This entry records the search for a crystal, among 12 crystals of space group Cm that contain sulfur, with a minimum direct gap of 0.8 eV, within 0.1 eV. The minimum direct gap is calculated with PBE+D3(BJ) in the unnamed code, one candidate at a time.

Previous calculations give the following values of the mean nearest-neighbour distance for the candidates.

| candidate | mean nearest-neighbour distance (Å) |
|---|---|
| In6TeSe2S3 | 2.62 |
| Ga6TeSe2S3 | 2.43 |
| W4MoS10 | 2.40 |
| Hf3SeS5 | 2.54 |
| NbReSe2S2 | 2.44 |
| W2Se3S | 2.47 |
| Al6TeSe2S3 | 2.40 |
| W3Se2S4 | 2.43 |
| TiSn3SeS7 | 2.50 |
| In3TeSeS | 2.65 |
| HfW2Se2S4 | 2.47 |
| In6Te2Se3S | 2.66 |

For crystals of space group Cm that contain sulfur, previous results show a tendency for the minimum direct gap to be smaller where the mean nearest-neighbour distance is larger. This is used to guide the search.

Calculated first, NbReSe2S2 gives a minimum direct gap of 1.3 eV. That is too high, so the next candidate has a larger mean nearest-neighbour distance: Hf3SeS5, at 2.54 Å. It gives 0.8 eV. This crystal therefore meets the target of 0.8 eV within the tolerance and is the one sought.